Among 16 point defects in crystals that contain boron, one with a defect formation energy of 0.8 eV, within 0.2 eV, was sought. Candidates were calculated one after another with PBE, using the unnamed code. The outward shift of the neighbours of each candidate, known from earlier calculations, was as follows.

| candidate | crystal structure | defect | mean outward shift of neighbours (Å) |
|---|---|---|---|
| Fe2CoNiB4 | Pm | Fe-on-Ni antisite, cell of 32 atoms | −0.023 |
| GaB6As | C2 | B vacancy (site 11 of 12), cell of 31 atoms | −0.180 |
| BSb | zinc blende | Sb vacancy, cell of 31 atoms | 0.170 |
| Nb2CrB2 | P4/mbm | Nb vacancy, cell of 29 atoms | −0.011 |
| LaRh3B2 | P6/mmm | La-on-Rh antisite, cell of 36 atoms | 0.305 |
| TiFeB2 | Pmn2_1 | Fe-on-Ti antisite, cell of 32 atoms | −0.038 |
| Ni2B | I4/mcm | B vacancy, cell of 23 atoms | 0.003 |
| AlGaB4N6 | Cm | N vacancy (site 4 of 6), cell of 35 atoms | 0.180 |
| AlGaBAs3 | P3m1 | Al-on-Ga antisite, cell of 24 atoms | −0.003 |
| TiW2B6 | R-3m | W vacancy, cell of 35 atoms | −0.058 |
| ScBAs2 | Cm | Sc vacancy (12-fold site), cell of 35 atoms | 0.019 |
| RbBe2BO3F2 | R32 | Be vacancy, cell of 35 atoms | 0.181 |
| InBTeF4 | F-43m | In vacancy, cell of 27 atoms | 0.047 |
| LaB5C | P4mm | B vacancy (1-fold site), cell of 55 atoms | 0.051 |
| GaBSb2 | P-4m2 | Sb-on-Ga antisite, cell of 64 atoms | 0.228 |
| CoNi2B3 | Amm2 | B vacancy (site 1 of 4), cell of 35 atoms | −0.079 |

For point defects in crystals that contain boron, earlier results indicated that the defect formation energy was mostly higher where the outward shift of the neighbours was larger. This rule guided the search.

For the first candidate, the Sc vacancy in ScBAs2, the result was 3.4 eV. Since the value exceeded the target, the next candidate was the B vacancy in CoNi2B3, with a smaller outward shift of the neighbours of −0.079 Å. Its result was 0.7 eV. This was the crystal sought, and the search ended after two runs.